Selecting from crystals of space group P-43m that contain sulfur by band gap

There are 9 candidates, all of them crystals of space group P-43m that contain sulfur. We want one with a band gap of 0.49 eV, accurate to 0.06 eV. The calculations use LDA, run in GPAW. All crystal structures had been optimized with PBEsol before the calculations.

For all candidates, the mean atomic mass is known in advance. The values are as follows.

```
candidate,mean atomic mass (u)
Zn3CdS4,55
Cd4Se3S,90
Hg4TeS3,128
Hg4Te3S,152
VCu3S4,46
Na2Cd3S4,57
Zn4SeS3,55
Zn4Se3S,66
Cd4SeS3,78
```

Earlier results for crystals of space group P-43m that contain sulfur show a trend. Those with a higher mean atomic mass mostly have a smaller band gap. We use this to guide the choice. Step 1: calculate VCu3S4. The result is 1.01 eV. The result exceeds the target. The next candidate should have a higher mean atomic mass. We take Cd4SeS3, whose mean atomic mass is 78 u, and obtain 0.72 eV. Too high. Next comes Cd4Se3S, with a higher mean atomic mass of 90 u. It yields 0.46 eV. This is within the tolerance. So this crystal is the one we were looking for.